Finding the biaxial strain in the (001) plane that gives MgZn3O4 (I-42m) a chosen volume per atom

Which biaxial strain in the (001) plane gives MgZn3O4 (I-42m) a volume per atom of 11.813 Å³, within 0.001 Å³? To find out, we calculate the volume per atom with rigid-ion Morse in LAMMPS at several settings. Only the settings -1.5, 0, +1.5 and +3 % are open to calculation, and no values in between can be tried.

The search opens with a run at +3 %, which gives 11.816 Å³. So far the value is too high. Physics gives a clear hint here: stretching a crystal usually gives it more volume. Following that hint, we move to 0 % and obtain 11.770 Å³. Since 0 % and +3 % bracket the target, the next run is at +1.5 %, between the two. The result is 11.813 Å³. This meets the tolerance, and no further runs are needed.